### Screening crystals of space group P1 for a target volume per atom

The question addressed here is which of 11 crystals of space group P1 has a volume per atom of 20 Å³, within 1 Å³. The volume per atom is calculated with PBEsol in VASP, one candidate at a time. The table below lists the candidates together with their mean atomic masses, which are already known.

| candidate | mean atomic mass (u) |
|---|---|
| GaInAs2 | 84 |
| Mg7ZnS8 | 31 |
| KSnBr5 | 80 |
| PbHNO4 | 41 |
| Ga2SbP3 | 59 |
| Ga2AsN | 57 |
| H8C2O | 4 |
| As2Se | 76 |
| BaSrTi2O6 | 42 |
| AlGa3P4 | 45 |
| CsPbP | 124 |

In earlier results for crystals of space group P1, the mean atomic mass and the volume per atom mostly rise together: a higher mean atomic mass goes with a larger volume per atom. This is used to select candidates.

The first candidate is CsPbP, whose volume per atom comes out as 40 Å³. Since the value is too high, a candidate with a lower mean atomic mass follows, namely Ga2SbP3 with 59 u. The calculation gives 20 Å³. The result matches the target of 20 Å³, so this is the crystal that was looked for.